Calculations at the PBE level with GPAW were used to find the thickness of a hydrogen-capped film with (11-20) faces for which the band gap of SiGe (P-3m1) equals 1.1 eV to within 0.1 eV. No runs are possible at settings other than 4, 5.9, 7.9 and 9.9 Å.

At 5.9 Å, a value of 1.9 eV was obtained. The first result is above the target, so a second point at 9.9 Å was calculated to find the direction of change. A value of 1.1 eV was obtained. With this value, the target is reproduced within the tolerance, and the search was terminated.